This section describes a search: at which biaxial strain in the (001) plane does the band gap of InP (zinc blende) come to 0.266 eV, within 0.009 eV? The calculations were done with LDA, using Elk. All structures used here were first relaxed with PBEsol. The choice is limited to -1.5, -0.75, 0, +0.75 and +1.5 %. Runs at other settings are not possible.

The first run, at 0 %, gives 0.430 eV.

The result lies above the target, but a single run says nothing about the direction. A second run at +1.5 % gives 0.261 eV.

That is close enough to the target of 0.266 eV, and the search stops after two runs.